### Locating a prescribed electron affinity among films with (110) faces that contain phosphorus

We seek, among 10 films with (110) faces that contain phosphorus, one whose electron affinity is 3.778 eV within 0.030 eV, calculating the electron affinity of one candidate at a time with PBE0@PBE in GPAW. Structures: relaxed with PBE before these calculations.

The band gap of each candidate is known from earlier calculations:

```
candidate      crystal structure                     film  band gap (eV)
AlB2P3(110)               Cmc2_1                   15.5 Å            2.3
LiZnP(110)          half-Heusler                   10.2 Å            2.6
BP(110)                        –   11 Å, P at the surface            1.7
AlP(110)             zinc blende                    7.8 Å            2.8
InP(110)             zinc blende                   16.9 Å            2.1
B7As2P5(110)                   –  11 Å, As at the surface            1.8
Ga5Sb3P2(110)                  –   11 Å, P at the surface            1.3
AgPS3(110)                  C2/m                   22.6 Å            3.3
GaP(110)             zinc blende                   15.6 Å            2.5
LiPS3(110)                  C2/m                   11.3 Å            4.0
```

Trend for films with (110) faces that contain phosphorus from earlier results: larger band gap, mostly smaller electron affinity. The candidates are chosen accordingly. First candidate: AgPS3(110), with an electron affinity of 3.530 eV. Too low, so a crystal with a smaller band gap is next: AlP(110), with band gap 2.8 eV. It gives 3.801 eV. This meets the target of 3.778 eV, so the search ends with this crystal.